### Locating the biaxial strain in the (001) plane at which AlIn2Sb2N (I-4m2) reaches the wanted volume per atom

At which biaxial strain in the (001) plane does the volume per atom of AlIn2Sb2N (I-4m2) come to 26.43 Å³, within 0.05 Å³? We answer this with LAK runs in VASP. The setup allows runs at -3, -2, -1 and 0 % and at no other settings.

Starting point -2 %. Result: 26.55 Å³. The current value is too high. Because stretching a crystal usually gives it more volume, the search continues with -3 % and gets 26.32 Å³. The search ends here without a setting that fits. Results for -3 % and -2 % lie on either side of 26.43 Å³, and neither is close enough. Of the two, -3 % is closest, giving 26.32 Å³. Interpolating linearly between them gives about -2.5 %.